ZnCdP2S6 (single layer): the biaxial strain in its plane at which a target mean nearest-neighbour distance is reached

The question is at which biaxial strain in its plane the mean nearest-neighbour distance of ZnCdP2S6 (single layer) reaches 2.161 Å, within 0.001 Å. It is answered by PBE calculations in GPAW 26.7.0. Runs may be carried out at -2, -1, 0, +1 and +2 %, and at no other settings.

The search is started at 0 %, where 2.174 Å results.

Because stretching a crystal usually moves its atoms apart, a value that is too high indicates on which side the next setting should lie. The setting −1 % was taken and yielded 2.168 Å.

Linear estimation from the last two runs points to about −2.2 %, so −2 % is used as the nearest setting. This yields 2.161 Å.

With this, the target of 2.161 Å is met within the tolerance, and the search is ended.